### Among single layers: finding a crystal with a given ionisation energy

The question was which of 11 single layers had an ionisation energy of 7.2 eV, within 0.1 eV. We calculated the ionisation energy one candidate at a time, with PBE0@PBE in GPAW. We did not relax the structures here. That had been done earlier with PBE.

Each candidate had a band gap from previous calculations. These values are listed below.

| candidate | band gap (eV) |
|---|---|
| Bi2S3 | 2.309 |
| Bi4Se3O3 | 1.863 |
| Sb2Te3 | 1.789 |
| GaInSe2 | 2.954 |
| Bi2Te3 | 2.013 |
| Bi2TeSe2 | 2.223 |
| ZrHfPt2Se8 | 2.174 |
| Bi4TeS5 | 2.196 |
| Sn2Se3S | 2.090 |
| As2Te3 | 1.526 |
| CaBr2 | 7.277 |

Among single layers, a larger band gap had mostly gone with a higher ionisation energy in earlier results. We used this to choose. The search began with Bi4TeS5, which gave 7.0 eV. This was too low. We picked Bi2S3, with a larger band gap of 2.309 eV. The result was 7.2 eV. This was the crystal we were looking for. The search stopped.